## Lattice parameter a of ReB2 (P6_3/mmc) as a function of pressure

At which pressure does the lattice parameter a of ReB2 (P6_3/mmc) reach 2.877 Å, within 0.001 Å? r2SCAN calculations in GPAW are used to find out. Runs are restricted to 0, 2, 4 and 8 GPa, with no intermediate settings possible.

At 4 GPa, the first calculation yields 2.889 Å. The search moves to 8 GPa, because the value is too high and pressure usually shortens the lattice parameters. The result there is 2.877 Å. With the result this close to 2.877 Å, within the tolerance, no further runs are needed. The search took two runs.